Share of Mn replaced by V needed to reach a target lattice parameter c in Mn3GaCo4 (I4/mmm)

For Mn3GaCo4 (I4/mmm), the question is which share of Mn replaced by V gives a lattice parameter c of 11.463 Å, within 0.005 Å. Calculations with r2SCAN, run in VASP, are used to answer it. Calculations are available only at the following settings: 0, 66.7, 83.3 and 100 %.

We begin at 0 %, where the calculation gives 11.425 Å.

Run one used an extreme setting and fell short of the target. With only one direction left to try, 83.3 % came next and gave 11.474 Å.

The last two results, joined by a straight line, reach the target at about 65 %. Taking the nearest available setting, 66.7 %, gives 11.460 Å.

That result is close enough to the target of 11.463 Å, and no further runs are needed.